Among 10 crystals that contain platinum, one is sought whose transverse speed of sound equals 2.61 km/s within 0.04 km/s. The candidates are calculated one after the other with MACE-MPA-0 in MACE. The following table gives the mean atomic mass of all candidates, as known beforehand.

```
candidate    structure  mean atomic mass (u)
MnFe3Ni5Pt3       Pmmm                    92
Ni2PtIrSi4          Pm                    77
Cu3AgPt            R3m                    99
PdPt3Bi3Sb5         P1                   161
Ti2NiPtGe2         R3m                    82
Al5Co2PtRu2       P4mm                    65
Fe2Co2Pt           R3m                    85
Cu4Pt             Immm                    90
PtRhW6          P4/mmm                   175
Co2PtRh           R-3m                   104
```

Among crystals that contain platinum, the transverse speed of sound has in earlier results mostly fallen as the mean atomic mass rises, and the search is guided accordingly. The first crystal calculated is Cu3AgPt, with a result of 2.08 km/s. The result lies below the target. The next choice is therefore Ni2PtIrSi4, whose mean atomic mass of 77 u is lower. Its result is 2.87 km/s. The last two results suggest, by a linear estimate, a mean atomic mass of about 84 u. Fe2Co2Pt is closest among those left, at 85 u. It yields 2.48 km/s. The last two results, joined by a straight line, point to a mean atomic mass of about 82 u. The nearest candidate left is Ti2NiPtGe2 (82 u), which gives 2.62 km/s. This crystal is therefore the one sought, and the search ends.